The task was to set the biaxial strain in the (001) plane so that Ti5NiPd2Si8 (Pm) had a strain normal to the plane of −1.682 %, within 0.200 %. Calculations with r2SCAN in VASP answered it. The available settings were -2, -1, +1 and +2 %. No others could be used.

A first run at −2 % came out at 1.763 %.

A crystal that is stretched in a plane usually gets thinner across it. The value so far was too high, so this fixed the side to search. We ran +1 % and obtained −0.857 %.

The linear estimate from the last two runs was about +1.9 %. The nearest setting we could use was +2 %. There the value was −1.698 %.

The target was −1.682 %, and this result fell within the tolerance. The search ended.